# Which of the crystals of three elements has the band gap we want

Among 11 crystals of three elements, I searched for one with a band gap of 3.5 eV, within 0.1 eV. The calculations used PBEsol+D3(BJ) in GPAW, one candidate per run. The geometries come from an earlier relaxation with r2SCAN. That is not the method behind the values here. This table lists the known mean atomic mass of every candidate.

```
candidate,structure,mean atomic mass (u)
Al4GaP5,Imm2,33
Zn4BeSe5,I-4,67
ZnCuO2,P3m1,40
Ga4AsP3,P-43m,56
AlInO3,C2/m,38
CuAu3Sn4,C2/m,141
Cd2SeS,I2_12_12_1,84
KClF4,I4/mcm,25
In2BiP,R3m,117
Li12BiSb3,Pm-3m,41
Li2SiO3,Cmc2_1,15
```

Among crystals of three elements, a higher mean atomic mass mostly goes with a smaller band gap. That is what earlier results show. It guided my choice here.

Ga4AsP3 came first. Its band gap is 1.2 eV. The result is below the target. I moved to a crystal with a lower mean atomic mass, Li2SiO3 with 15 u. It comes out at 5.3 eV. A straight line through the last two points suggests a mean atomic mass of about 33 u. So I took Al4GaP5, at 33 u, the closest remaining match. That gives 1.5 eV. A straight line through the last two results puts the target at a mean atomic mass of about 24 u. KClF4 comes nearest among those left, at 25 u. It gives 3.5 eV. That matches the target of 3.5 eV. The search ends with this crystal, after four runs.